Among 11 films that contain zinc, we look for one with an ionisation energy of 8.14 eV, to within 0.06 eV. Each candidate is calculated in turn, with HSE06 in the unnamed code.

We start from known values. Earlier calculations give the following band gaps:

```
candidate           crystal structure    film  band gap (eV)
ZnHgSe2(100)                   Pna2_1   7.2 Å          1.901
MgZn2P2(11-20)                  P-3m1   7.8 Å          1.625
Mg2Zn2HgSe5(100)                I-4m2   6.2 Å          2.266
LaZnPO(100)                    P4/nmm   6.0 Å          1.344
Zn2Cd2SeS3(11-20)                 R3m   8.0 Å          2.797
Zn2Cd3Te3S2(11-20)                R3m   8.5 Å          2.353
TaZn2N3(100)                   Cmc2_1   9.7 Å          3.482
Zn4CdTeSe4(010)                  Imm2   8.2 Å          1.934
Zn4BeTe2Se3(100)                 Imm2   6.1 Å          2.225
ZnGeO3(10-11)                     R-3  12.4 Å          3.600
Zn2GeSnAs4(100)                   I-4   8.6 Å          0.614
```

Earlier results give a guide for films that contain zinc: when the band gap is larger, the ionisation energy is mostly higher as well. We begin with LaZnPO(100), which gives 4.07 eV. That is too low, so next we take a crystal with a larger band gap: TaZn2N3(100), whose band gap is 3.482 eV. It gives 6.23 eV. Below the target, so we choose ZnGeO3(10-11), whose band gap of 3.600 eV is larger, and obtain 8.17 eV. This crystal meets the target, and we stop after three runs.